Minimum direct gap of Ba2HfTiO6 (P4/mmm) as a function of biaxial strain in the (001) plane

The question addressed here is at which biaxial strain in the (001) plane the minimum direct gap of Ba2HfTiO6 (P4/mmm) comes to 1.890 eV within 0.005 eV. Calculations with PBE in Quantum ESPRESSO 7.5 provide the answer. Runs can be carried out at 0, +1, +2 and +3 %, and at no other setting.

A first calculation at 0 % yields 1.979 eV.

The value from the first run, made at the end of the available range, is too high. The search accordingly moves to the settings that remain on one side, beginning with +1 %, which gives 1.959 eV.

The direction was correct but the change too small. A run further on, at +2 %, yields 1.924 eV.

By a linear estimate through the last two points, the target lies at about +3.0 %. The next run therefore uses +3 % and gives 1.889 eV.

This is within the tolerance, and the search ends after four runs.